Which of 9 crystals of space group P-6m2 has a formation energy of -0.2864 eV/atom, within 0.0600 eV/atom? We calculate the formation energy one candidate at a time with PET-OMAD-S in UPET 0.3.1. The candidates and their mean nearest-neighbour distance, as obtained in earlier calculations, are:

```
candidate,mean nearest-neighbour distance (Å)
Nb3VN4,2.17
La2AgPtGe2,2.78
Hf2NbMoN4,2.19
AlInSn4N2,2.57
Al2CuAg,2.61
K2Be2BiAs,2.73
ScTi6Mo,2.85
Al3Cu3Ir2,2.45
V6GeSn,2.59
```

The choice of the next candidate follows a trend seen in earlier results for crystals of space group P-6m2: a larger mean nearest-neighbour distance mostly accompanies a higher formation energy.

The search begins with AlInSn4N2. Its calculated formation energy is 0.2678 eV/atom.

This is too high, so a crystal with a smaller mean nearest-neighbour distance follows: Al3Cu3Ir2, with 2.45 Å. It gives -0.3089 eV/atom.

After two runs, this crystal is identified as the one sought.